At which biaxial strain in its plane does the film height of WMoTe4 (single layer) reach 4.110 Å, to within 0.005 Å? Calculations with PBEsol in GPAW 26.7.0 answer the question. The available runs cover 0, +1, +2 and +4 % and nothing in between.

The first run, at 0 %, gives 4.133 Å.
An extreme setting was tried first, and the result was too high. The settings on the far side of it do not exist, so the search turns to +1 %. This run gives 4.109 Å.
The value meets the target of 4.110 Å within the tolerance. The search is complete after two runs.